The question considered is which thickness of a film with (010) faces brings the band gap of Mg2SeS (Pmmn) to 3.013 eV, with a tolerance of 0.030 eV. It is answered by SCAN calculations in VASP. The crystal structures were relaxed beforehand with PBEsol. Calculations are available only at the following settings: 5.3, 10.6, 16 and 21.3 Å.

The search begins at 16 Å, where the result is 2.553 eV.

The value is lower than required. A second run, at 5.3 Å, is needed to see which way it changes, and it gives 3.027 eV.

With this result the target of 3.013 eV is met within the tolerance, and the search ends.